The runs below seek the pressure at which ReMoS4 (R3m) has a mean nearest-neighbour distance of 2.408 Å, within 0.002 Å. All of them were carried out with optB88-vdW in CP2K 2026.2. Because runs are possible only at 0, 1.5, 3 and 6 GPa, any setting outside this list lies beyond what the data set can address.

The initial run is made at 0 GPa and gives 2.422 Å. The result up to here was too high. Given that pressure usually brings the atoms closer together, the appropriate next setting was 3 GPa, and it gave 2.414 Å. A linear estimate from the last two runs places the target near 5.3 GPa, so the next run is made at the nearest available setting, 6 GPa. It yields 2.405 Å. Although the target of 2.408 Å lies between the results of 3 GPa and 6 GPa, which are neighbours among the available settings, neither result is within the tolerance, so no setting was found. Of the two, 6 GPa is closer, at 2.405 Å, and a straight line through both results reaches the target near 5.0 GPa.

The following table records each of the runs described above, kept in the order in which they were made.

```
pressure (GPa)  mean nearest-neighbour distance (Å)
0                                             2.422
3                                             2.414
6                                             2.405
```